**Selecting a crystal from crystals of space group Cmcm by its density**

The aim of this numerical experiment is to find, among 8 crystals of space group Cmcm, one whose density is 5.66 g/cm³ within 0.10 g/cm³. The density is calculated with LDA in CP2K 2026.2, one candidate at a time.

The candidates are listed below together with their mean atomic mass, which is known beforehand.

| candidate | mean atomic mass (u) |
|---|---|
| NiB | 34.8 |
| Si3Ge | 39.2 |
| AlB2P3 | 23.6 |
| SnH4 | 24.5 |
| GeH4 | 15.3 |
| SiH4 | 6.4 |
| CrPO4 | 24.5 |
| CoHSe2 | 54.5 |

The choice of candidate follows a trend seen in earlier results for crystals of space group Cmcm: where the mean atomic mass is higher, the density is mostly higher as well.

We begin with SiH4, and the calculation gives 1.60 g/cm³. The result is below the target, so we continue with Si3Ge, a candidate with a higher mean atomic mass (39.2 u), and obtain 3.25 g/cm³. To raise the value toward the target, a crystal with a higher mean atomic mass is chosen next: CoHSe2, at 54.5 u, which gives 5.73 g/cm³. This crystal thus meets the target within the tolerance, which concludes the search after three runs.